### Finding a crystal with a given work function among films with (0001) faces

Of 9 films with (0001) faces, which reaches a work function of 4.112 eV (tolerance 0.100 eV)? Each candidate is calculated in turn with PBE in GPAW 26.7.0.

Candidates and their mean nearest-neighbour distance from prior calculations:

| candidate | crystal structure | film | mean nearest-neighbour distance (Å) |
|---|---|---|---|
| NbSi2(0001) | P6_422 | 6.6 Å | 2.5907 |
| Sn3F(0001) | – | 12 Å, H-capped, F at the surface | 2.4011 |
| InAg2(0001) | – | 14 Å, In at the surface | 2.9348 |
| Al3Ni2(0001) | P-3m1 | 19.7 Å | 2.4392 |
| Al(0001) | P6_3/mmc | 7.1 Å | 2.8423 |
| Pb(0001) | – | 15 Å, Pb at the surface | 3.4726 |
| Ag(0001) | hcp | 14.4 Å | 2.9234 |
| Ge3F(0001) | – | 10 Å, H-capped, F at the surface | 2.1247 |
| VSi2(0001) | P6_422 | 8.5 Å | 2.4932 |

Guide for the search: in films with (0001) faces, earlier results pair a larger mean nearest-neighbour distance mostly with a smaller work function.

For Pb(0001), calculated first, the result is 3.779 eV. Since the value is below the target, InAg2(0001) follows, with its smaller mean nearest-neighbour distance of 2.9348 Å. It gives 3.776 eV. InAg2(0001) does not follow the rule of thumb: its result is further from the target. Other factors besides the mean nearest-neighbour distance play a part. A smaller mean nearest-neighbour distance should raise the result. Candidate Al(0001) (2.8423 Å) gives 3.845 eV. The last two results, joined by a straight line, place the target near a mean nearest-neighbour distance of 2.4844 Å. Of the remaining candidates, VSi2(0001) (2.4932 Å) is closest. Result 4.123 eV. The target was 4.112 eV, and this crystal meets it. Search stopped after four runs.